I am looking for the thickness of a film with (110) faces at which the minimum direct gap of CsBr (CsCl type) comes to 5.065 eV (within 0.006 eV), using HSE06@PBE in GPAW 26.7.0. All structures were relaxed beforehand with PBEsol, and I kept them fixed for the calculations reported here. For this question I am limited to the settings 9, 12, 15 and 18 Å, and I cannot place runs between them.

My first calculation was at 12 Å. The result is 5.047 eV.

The value is below the target, and with a single point I cannot tell which way to move. I tried 9 Å next and got 4.947 eV.

The last step went the wrong way, so I went to 15 Å on the other side. It gives 5.063 eV.

This meets the target within the tolerance, so I concluded the search after three runs.